The task is to find, among 13 films that contain silicon, one whose ionisation energy is 3.8 eV within 0.1 eV. Calculations use r2SCAN in VASP, one crystal at a time. Earlier calculations give the following mean nearest-neighbour distance for the candidates.

```
candidate       crystal structure    film  mean nearest-neighbour distance (Å)
Mg2Si(311)           antifluorite  17.2 Å                                2.636
SiC(100)                     Pmma   9.0 Å                                1.766
MgSiAs2(110)                I-42d   4.2 Å                                2.329
TiSiO4(100)                  C2/m   4.4 Å                                1.785
ZnSi2SnO6(001)               C2/c  10.2 Å                                1.687
SnSiO4(010)              P2_12_12   7.4 Å                                1.743
CdSiTeC(11-20)                R3m   5.8 Å                                2.058
GaSiO3(10-11)               P-31m  10.1 Å                                1.761
LiSi2N3(110)               Cmc2_1  13.8 Å                                1.745
ZrSiC2(11-20)                 R3m   6.6 Å                                1.923
Cu2SiSeS2(010)               Imm2  11.0 Å                                2.180
TiSiC2(11-20)                P3m1   6.5 Å                                1.864
ZnSiP2(110)                 I-42d   5.7 Å                                2.225
```

The choice is guided by earlier results for films that contain silicon: where the mean nearest-neighbour distance is larger, the ionisation energy is mostly lower.

For GaSiO3(10-11), the first candidate, the result is 7.2 eV.

Above the target. A larger mean nearest-neighbour distance is tried with Mg2Si(311) (2.636 Å), which gives 3.8 eV.

This crystal is the one looked for, found after two runs.